The mean nearest-neighbour distance of PbSe (rock salt) should come to 3.005 Å, within 0.004 Å. The question is which share of Pb replaced by Sn achieves this. Runs with PBEsol in GPAW 26.7.0 are used to find out. The search is limited to 0, 25, 50, 75 and 100 %. Runs cannot be made at any other setting.

A first calculation at 0 % gives 3.049 Å.

Run one sat at the edge of the available settings. It came out too high. The remaining candidates all lie on one side. Next is 50 %. Its value is 3.007 Å.

This is within the tolerance. The search ends.